The task is to identify which of 11 crystals that contain yttrium has an effective hole mass within 0.060 mₑ of 2.502 mₑ, calculating the effective hole mass with LDA in VASP for one candidate at a time. All calculations used structures relaxed beforehand with PBEsol. The candidates and their minimum direct gaps, as obtained in earlier calculations, are as follows.

| candidate | minimum direct gap (eV) |
|---|---|
| Y2GeS4 (I-4m2) | 1.332 |
| La3YSc4O12 (Im-3m) | 2.591 |
| YScAg2H8 (I-4) | 0.822 |
| Ba3Y2O6 (I4/mmm) | 2.526 |
| LaYTa2O8 (C2) | 4.037 |
| LuYSi2O7 (C2) | 4.680 |
| Ba3Y2O5F2 (I4/mmm) | 3.553 |
| YTaO4 (P-4m2) | 2.744 |
| YScGa2O6 (P2_1/c) | 2.246 |
| LuYTa2O8 (C2) | 4.051 |
| YScAl2O6 (P-3m1) | 4.187 |

The search draws on a trend seen earlier for crystals that contain yttrium: a larger minimum direct gap mostly comes with a larger effective hole mass. The first candidate is LuYTa2O8, with an effective hole mass of 1.789 mₑ. Too low. Next is LuYSi2O7, whose minimum direct gap is larger at 4.680 eV. Result: 2.507 mₑ. This crystal fits the requirement within the tolerance, which completes the search after two runs.